In this exercise we ask at which strain along [001] under uniaxial stress the band gap of As2Se3S11 (P-1) reaches 0.854 eV, within 0.006 eV. We answer it with PBE+D3(BJ) calculations in Quantum ESPRESSO. Only the settings -1.6, -0.8, 0, +0.8 and +1.6 % are open to us, so we work with these.

As a starting point we take -0.8 %, which gives 0.769 eV. The result falls short, and we do not yet know which way to move. Trying -1.6 % gives 0.739 eV. From the last two results, a straight line suggests about +1.47 %. So we try +1.6 %, the nearest available setting. The result is 0.852 eV. This is within the tolerance, so the search ends here.